**Search over pressure for a chosen lattice parameter a of Ga5InAs3P3 (P3m1)**

For Ga5InAs3P3 (P3m1), the pressure giving a lattice parameter a of 3.97 Å, to within 0.01 Å, was sought through a series of calculations with GFN1-xTB in tblite. Calculations could be carried out only at 0, 1.5, 3 and 4.5 GPa.

A first calculation at 1.5 GPa yielded 4.02 Å. The result up to this point was too high. Because pressure usually shortens the lattice parameters, the setting was changed to 3 GPa. This gave 4.00 Å. From the last two runs, a linear estimate placed the target at roughly 5.3 GPa. The nearest setting available was 4.5 GPa, which gave 3.97 Å. This met the tolerance, and the search stopped after three runs.